The task is to pick out, from 12 crystals that contain germanium, one with a minimum direct gap of 2.774 eV within 0.060 eV. The candidates are calculated singly with r2SCAN in VASP. The crystal structures were relaxed beforehand with rev-vdW-DF2.

Below is the mean atomic mass for every candidate, known before the search starts.

```
candidate	mean atomic mass (u)
GeSn4Se8S2 (P3m1)	82.89
GePbO2 (Cm)	77.96
In2Ge2O5 (P-3m1)	50.54
Ge4TeSeS2 (Pm)	70.15
GeBi2Sb2S7 (P3m1)	79.88
Ge4Te3S (Pm)	88.17
GeSe2 (Fdd2)	76.86
ZnGe2Sn3O6 (P4mm)	55.23
GeSb2Te4 (R-3m)	118.08
GeBi2Sb2Te7 (P3m1)	135.61
ZrGeCl6 (P-31m)	47.07
GeSn7O8 (Cm)	64.47
```

In earlier results for crystals that contain germanium, those with a higher mean atomic mass have tended to show a smaller minimum direct gap, and we use that to choose the next candidate. The first candidate is In2Ge2O5, and it gives 0.663 eV. That is too low, so we moved to a crystal with a lower mean atomic mass: ZrGeCl6, at 47.07 u. It gives 2.770 eV. So this is the crystal we were looking for, and the search ends after two runs.